This section finds the biaxial strain in the (001) plane at which Li2SiO3 (Cmc2_1) has a band gap of 5.40 eV, within 0.01 eV. The runs use PBEsol in VASP 6.6.1. Runs are available only at -3.6, -2.4, -1.2 and 0 %.

The first run, at 0 %, gives 5.15 eV. Too low a result at the end of the range leaves only one direction open. The first run gave such a result. The next run therefore uses -1.2 %. It yields 5.24 eV. A straight line through the last two runs reaches the target at about -3.3 %. The nearest setting available is -3.6 %. It gives 5.40 eV. With this, the target is reached. Three runs were needed in total.